The task is to find the pressure at which SnPbTeSe (R3m) has a density of 7.82 g/cm³, to within 0.03 g/cm³. Calculations with PET-OMAD-S, performed in UPET 0.3.1, provide the answer. Runs are available at 0, 1, 2 and 3 GPa and at no other settings.

The run at 0 GPa serves as a starting point and gives 7.44 g/cm³. It is known that pressure raises the density. With the present value too low, the search therefore continues with 2 GPa, and the result is 7.74 g/cm³. According to a straight line through the last two points, the target lies at roughly 2.5 GPa. At 3 GPa, the nearest available setting, the value is 7.88 g/cm³. The search ends without a setting that meets the tolerance. Between the neighbouring settings 2 GPa and 3 GPa the result passes the target of 7.82 g/cm³, yet both results lie outside the tolerance. The best available is 3 GPa, which gives 7.88 g/cm³, and a straight-line estimate puts the target at about 2.6 GPa.